Using GPAW 26.7.0 and GLLB-SC, we search for the biaxial strain in the (001) plane at which Mg2ZnO3 (I4/mmm) reaches a minimum direct gap of 5.42 eV within 0.01 eV. Structural relaxation was not part of these runs: it had been done before with PBEsol. Calculations are available only at the following settings: -1.6, 0, +0.8 and +1.6 %.

We begin at 0 % and obtain 5.35 eV.

This is too low. With one point we cannot tell which way to go, so a second run is made at +0.8 %. It gives 5.32 eV.

From a linear estimate based on the last two results, the target lies near −1.87 %. At −1.6 %, the closest setting, the result is 5.41 eV.

This is within the tolerance, so the search ends.